The effective electron mass of 12 crystals that contain titanium is not yet known. One with 0.63 mₑ, within 0.02 mₑ, is wanted. They are calculated one at a time with r2SCAN+D3(BJ) in GPAW 26.7.0. The candidates and their minimum direct gaps from earlier calculations are listed in the table.

```json
[
  {"candidate": "ZrHfTiS6", "structure": "R3", "minimum direct gap (eV)": 1.25},
  {"candidate": "Hf4TiSe10", "structure": "C2/m", "minimum direct gap (eV)": 0.33},
  {"candidate": "TiZnAs2S8", "structure": "C2", "minimum direct gap (eV)": 0.62},
  {"candidate": "TiSnSeS3", "structure": "P3m1", "minimum direct gap (eV)": 0.40},
  {"candidate": "TiSn3Se4S4", "structure": "P-3m1", "minimum direct gap (eV)": 0.56},
  {"candidate": "ZrTi2S6", "structure": "P-3m1", "minimum direct gap (eV)": 0.60},
  {"candidate": "TiN2O6F2", "structure": "P-3m1", "minimum direct gap (eV)": 1.67},
  {"candidate": "Hf2TiSe3S3", "structure": "Cm", "minimum direct gap (eV)": 0.55},
  {"candidate": "TiSnS4", "structure": "P3m1", "minimum direct gap (eV)": 0.82},
  {"candidate": "TiSn2S6", "structure": "C2/m", "minimum direct gap (eV)": 0.92},
  {"candidate": "HfTiS4", "structure": "P3m1", "minimum direct gap (eV)": 0.75},
  {"candidate": "Ti2Sn3Se5S5", "structure": "Cm", "minimum direct gap (eV)": 0.75}
]
```

Earlier results on crystals that contain titanium give a trend. Where the minimum direct gap is larger, the effective electron mass is mostly larger. The choice of candidate follows it.

ZrHfTiS6 goes first and gives 0.70 mₑ.

The result is above the target, so a crystal with a smaller minimum direct gap comes next. This is TiSn2S6, with 0.92 eV. Its result is 1.13 mₑ.

Against the rule of thumb, TiSn2S6 moved the result further from the target. The minimum direct gap alone does not settle it. The search continues. We are above the target, so we move to a smaller minimum direct gap and take Hf4TiSe10 (0.33 eV). The result is 0.62 mₑ.

This meets the target. Hf4TiSe10 has 0.62 mₑ, against 0.63 mₑ.